Among 10 crystals of space group Fmmm, one was sought with a density of states near the Fermi level of 0.37 states/eV per atom, within 0.03 states/eV per atom. The PBE calculations, run in GPAW 26.7.0, took one candidate at a time. The volume per atom of the candidates had been calculated before, and the values appear in the table below.

\begin{tabular}{lr}
\hline
candidate & volume per atom (Å³) \\
\hline
CaCo2CO & 14.6 \\
CoRuB & 10.1 \\
Al2TeSe & 26.2 \\
VMo2Si6 & 13.4 \\
VW2Si6 & 13.5 \\
CoPdB & 10.5 \\
NbW2Si6 & 14.0 \\
Ti2VSi6 & 13.9 \\
MnFe3Co2Ni2 & 11.7 \\
TaW2Si6 & 14.1 \\
\hline
\end{tabular}

This rule held for crystals of space group Fmmm in earlier results: those with a larger volume per atom mostly had a lower density of states near the Fermi level. It shaped the order of the search.

The search began with NbW2Si6, which gave 0.28 states/eV per atom. Too low, and the search moved to a smaller volume per atom, choosing VW2Si6 (13.5 Å³), which gave 0.32 states/eV per atom. The value was too low, pointing to a smaller volume per atom. The next candidate, VMo2Si6 with 13.4 Å³, gave 0.36 states/eV per atom. This was the crystal in question, since its value lay within the tolerance of the target.